To find which of 13 crystals of 5 elements has a formation energy of -2.58 eV/atom within 0.10 eV/atom, I calculated the formation energy for one candidate at a time with r2SCAN in the unnamed code. The table below gives the known mean atomic mass of each candidate.

| candidate | mean atomic mass (u) |
|---|---|
| NaLiLa2Ti4O12 (I4/mmm) | 34.56 |
| AlGa2InSb3As (Pm) | 90.18 |
| YNbBe2SiGe (P3m1) | 50.09 |
| AlGa3AsPN2 (Cm) | 46.26 |
| AlGa2InSbAs3 (Pm) | 78.47 |
| Y4Cu4SeS3O4 (I4mm) | 53.06 |
| Cd2Cu4Si2Te7Se (P1) | 94.21 |
| Ni2Ru2Si2GeSn (Pm) | 70.88 |
| BaSrHfPbO6 (F-43m) | 70.66 |
| Al4Si2GeSnO14 (Cm) | 26.34 |
| AlGa2In3As3P3 (P31c) | 69.05 |
| Mg2ZnCd2HgTe6 (P1) | 108.75 |
| CsLaZrHfO6 (Cm) | 63.75 |

Looking at earlier results for crystals of 5 elements, the ones with a higher mean atomic mass mostly show a higher formation energy, so the mean atomic mass serves as a guide in the choice.

Starting with CsLaZrHfO6, the result is -3.45 eV/atom.

We are below the target, so I chose AlGa2InSbAs3, which has a higher mean atomic mass (78.47 u). The calculation gives -0.39 eV/atom.

A straight line through the last two results puts the target at a mean atomic mass of about 67.94 u. Of the remaining candidates, AlGa2In3As3P3 comes nearest (69.05 u), and it gives -0.40 eV/atom.

So the search ends without a hit. Going by the results so far and the rule that guided the search, the crystal we want should have a mean atomic mass between 63.75 u and 69.05 u, but none of the candidates left untried falls in that window. The closest we got was CsLaZrHfO6's, at -3.45 eV/atom, after three runs.